Locating the biaxial strain in the (100) plane at which Sb2Se3 (Pnma) attains a given density

A series of PET-OMat-S+D3(BJ) calculations in UPET 0.3.1 was undertaken to establish the biaxial strain in the (100) plane at which the density of Sb2Se3 (Pnma) lies within 0.01 g/cm³ of 6.04 g/cm³. Calculations can be carried out only at the following settings: -4.5, -3, -1.5 and 0 %.

The initial run was made at -4.5 % and produced 6.25 g/cm³. The value obtained so far is too high. Since stretching a crystal usually lowers its density, the next run was made at -1.5 %, which gives 6.14 g/cm³.

A linear estimate from the last two results places the target at about +1.2 %. The run was made at 0 %, the closest setting available, and yielded 6.05 g/cm³. The tolerance is met, and the search is accordingly closed.